**On the share of Bi replaced by Sb needed for a given volume per atom in InBi2 (P6/mmm)**

At which share of Bi replaced by Sb does the volume per atom of InBi2 (P6/mmm) reach 28.755 Å³, within 0.200 Å³? Calculations with r2SCAN in VASP answer this. Runs could be performed at 0, 25, 50, 75 and 100 % and at no other settings.

Starting at 25 %, the value obtained is 30.509 Å³.

The value exceeds the target, and with only one run the direction is unknown. A second run at 50 % gives 29.645 Å³.

The last two runs, joined by a straight line, point to about 76 %. The closest available setting, 75 %, gives 28.790 Å³.

The result falls within the tolerance, which concluded the search.